Goal: a maximum zone-centre phonon frequency without LO shift of 647.2 cm⁻¹ ± 20.0 cm⁻¹ among 11 crystals that contain tungsten. Candidates are calculated one by one (MACE-MPA-0, MACE). Known mean atomic mass of each candidate:

```json
[
  {"candidate": "WSiGe", "structure": "P3_212", "mean atomic mass (u)": 94.85},
  {"candidate": "Ta2W2C3N", "structure": "Fmm2", "mean atomic mass (u)": 97.45},
  {"candidate": "CoNiW2", "structure": "P4/mmm", "mean atomic mass (u)": 121.33},
  {"candidate": "W3MoB8", "structure": "P3m1", "mean atomic mass (u)": 61.16},
  {"candidate": "NiW3", "structure": "Fm-3m", "mean atomic mass (u)": 152.55},
  {"candidate": "HfWCN", "structure": "P3m1", "mean atomic mass (u)": 97.09},
  {"candidate": "TaCo8NiW2", "structure": "Pmm2", "mean atomic mass (u)": 89.90},
  {"candidate": "W3Mo", "structure": "Fm-3m", "mean atomic mass (u)": 161.87},
  {"candidate": "HfWC2", "structure": "R-3m", "mean atomic mass (u)": 96.59},
  {"candidate": "TaW7", "structure": "Cmmm", "mean atomic mass (u)": 183.48},
  {"candidate": "TiNbWC3", "structure": "P3m1", "mean atomic mass (u)": 60.11}
]
```

For crystals that contain tungsten, earlier results link a higher mean atomic mass mostly to a lower maximum zone-centre phonon frequency without LO shift. The next candidate is picked accordingly.

The first candidate is TaCo8NiW2, with a maximum zone-centre phonon frequency without LO shift of 257.4 cm⁻¹.

Too low, hence TiNbWC3, with mean atomic mass 60.11 u, which is lower. It gives 634.5 cm⁻¹.

This matches 647.2 cm⁻¹ within the tolerance, so this crystal is the one looked for.